The task is to find, among 11 crystals of space group Fmmm, one with a maximum zone-centre phonon frequency without LO shift within 4.00 cm⁻¹ of 164.69 cm⁻¹. Each candidate requires a separate MACE-MPA-0 calculation in MACE 0.3.16.

Known volume per atom of the candidates (earlier calculations):

\begin{tabular}{lr}
\hline
candidate & volume per atom (Å³) \\
\hline
HfCoW & 15.742 \\
NbMo2 & 16.442 \\
Ta2Mo3 & 16.716 \\
Fe2Co3Pt3 & 13.291 \\
MnSnBi & 22.334 \\
HfTaSi & 17.338 \\
TaW2 & 16.767 \\
Cr2Mo5 & 14.696 \\
TaReB & 12.406 \\
Ta4V & 17.402 \\
TiW2 & 16.102 \\
\hline
\end{tabular}

The choice is guided by earlier results for crystals of space group Fmmm, in which a larger volume per atom was mostly accompanied by a lower maximum zone-centre phonon frequency without LO shift.

Starting with Ta4V, the calculated maximum zone-centre phonon frequency without LO shift is 209.21 cm⁻¹.

The result exceeds the target. The next candidate has a larger volume per atom: MnSnBi (22.334 Å³), giving 163.72 cm⁻¹.

The tolerance is met, and this crystal is the one looked for. The search took two runs.